The task is to find, among 11 crystals of space group R-3m, a crystal with a density of 7.82 g/cm³, within 0.20 g/cm³. Candidates are calculated one after another with PBEsol in the unnamed code.

The following table gives the known mean atomic mass of every candidate.

```
candidate,mean atomic mass (u)
LiDy4MnCd2,117.1
Ga4InN5,46.4
Cd4SeS3,78.1
LiScO2,21.0
SrNiF6,32.5
Zr4TiO10,38.2
NaCd4P3,70.7
NaTiS2,33.7
YZrN2,52.0
Hf2V4C5,56.4
Si3Sn2,64.3
```

In earlier results for crystals of space group R-3m, the mean atomic mass and the density mostly rise together: a higher mean atomic mass goes with a higher density. This is used to select the next candidate.

For Hf2V4C5, taken first, the result is 8.36 g/cm³. Too high. We move to a lower mean atomic mass and take Ga4InN5, whose mean atomic mass is 46.4 u. The result is 7.69 g/cm³. Since this is within the tolerance, this crystal is the one that was looked for.